Screening crystals of the Cu3Au type that contain copper for a target elastic constant C44

To find an elastic constant C44 of 29 GPa within 2 GPa among 12 crystals of the Cu3Au type that contain copper, we calculated the candidates one at a time with PET-OMAD-S in UPET 0.3.1.

From earlier calculations, the candidates have the following values of mean nearest-neighbour distance:

| candidate | mean nearest-neighbour distance (Å) |
|---|---|
| Al3Cu | 2.75 |
| Cu3Pt | 2.59 |
| CuMo3 | 2.72 |
| V3Cu | 2.61 |
| Cu3Au | 2.62 |
| InCu3 | 2.68 |
| CuAu3 | 2.81 |
| Cu3As | 2.61 |
| NiCu3 | 2.50 |
| CuAg3 | 2.79 |
| Cu3Sn | 2.69 |
| Cu3Pd | 2.58 |

Among crystals of the Cu3Au type that contain copper, a larger mean nearest-neighbour distance has mostly gone with a lower elastic constant C44 in earlier results, and the search uses that as a guide. First up is V3Cu. Its elastic constant C44 comes out at 68 GPa. Since that is too high, we pick Al3Cu, whose mean nearest-neighbour distance is larger at 2.75 Å. Its result is 30 GPa. That matches the target of 29 GPa, so the search ends here.